## Mean nearest-neighbour distance of TaNbW2 (P2/m) as a function of biaxial strain in the (001) plane

For TaNbW2 (P2/m), the question is which biaxial strain in the (001) plane gives a mean nearest-neighbour distance of 2.738 Å within 0.002 Å. Each run is an r2SCAN calculation in VASP 6.6.1. The entries for this crystal cover -2.4, -1.6, -0.8 and 0 % and no other settings.

At -1.6 %, the starting point, the result is 2.760 Å.

The value so far is too high. Since stretching a crystal usually moves its atoms apart, the next run uses -2.4 %, which gives 2.738 Å.

With this run the target of 2.738 Å is reached within the tolerance, after two runs in all.